Which of these 9 films that contain magnesium has an electron affinity of 3.21 eV, give or take 0.06 eV? We work through them one by one with revTPSS runs in VASP 6.6.1. All geometries had been relaxed with r2SCAN before this step. For a start, here is the band gap of each candidate from earlier calculations.

```json
[
  {"candidate": "Mg4Se3S(11-20)", "crystal structure": "P-6m2", "film": "11.1 Å", "band gap (eV)": 2.545},
  {"candidate": "MgTe2(110)", "crystal structure": "Pa-3", "film": "7.4 Å", "band gap (eV)": 1.095},
  {"candidate": "MgScGaO4(11-20)", "crystal structure": "R3m", "film": "4.9 Å", "band gap (eV)": 3.175},
  {"candidate": "Mg3SnPb2Se6(010)", "crystal structure": "C2/m", "film": "18.5 Å", "band gap (eV)": 0.495},
  {"candidate": "MgCd2Te2Se(11-20)", "crystal structure": "P3m1", "film": "8.9 Å", "band gap (eV)": 1.955},
  {"candidate": "MgSiO3(0001)", "crystal structure": "R-3", "film": "13.7 Å", "band gap (eV)": 4.104},
  {"candidate": "MgHgTe2(11-20)", "crystal structure": "R3m", "film": "9.2 Å", "band gap (eV)": 1.467},
  {"candidate": "MgTi2O5(001)", "crystal structure": "Cmcm", "film": "10.0 Å", "band gap (eV)": 2.423},
  {"candidate": "MgSe(11-20)", "crystal structure": "wurtzite", "film": "10.6 Å", "band gap (eV)": 3.156}
]
```

For films that contain magnesium, past results show band gap and electron affinity mostly moving in opposite directions: a larger band gap, a smaller electron affinity. That steers the search. We started with MgHgTe2(11-20). Its electron affinity comes out at 3.97 eV. The last result is above the target, so the search moves to a larger band gap. MgTi2O5(001), with 2.423 eV, gives 3.61 eV. The linear estimate points to a band gap of about 3.485 eV. Closest among the rest is MgScGaO4(11-20), with 3.175 eV. Result: 2.32 eV. From a straight line through the last two results, we'd want a band gap near 2.656 eV. Mg4Se3S(11-20) comes nearest (2.545 eV) and gives 2.85 eV. After four runs, the search ends without a suitable crystal. By the guiding rule and what we've computed, its band gap should lie between 2.423 eV and 2.545 eV. No untried candidate does. The best we got was 2.85 eV, for Mg4Se3S(11-20).